We seek the strain along [100] under uniaxial stress at which TaNbAsP (Imm2) has a density of 9.71 g/cm³ (tolerance 0.01 g/cm³). The density is calculated with PBEsol, using GPAW. Only -3, -1.5, 0, +1.5 and +3 % may be used as settings for the runs.

Run 1 at 0 %: 9.66 g/cm³. At present the value is too low. It is known that stretching a crystal usually lowers its density, so the search moves to -3 %. This gives 9.76 g/cm³. A linear estimate from the last two runs puts the target near -1.5 %. We take the closest setting, -1.5 %, and obtain 9.71 g/cm³. That lies within the tolerance, and the search is complete after three runs.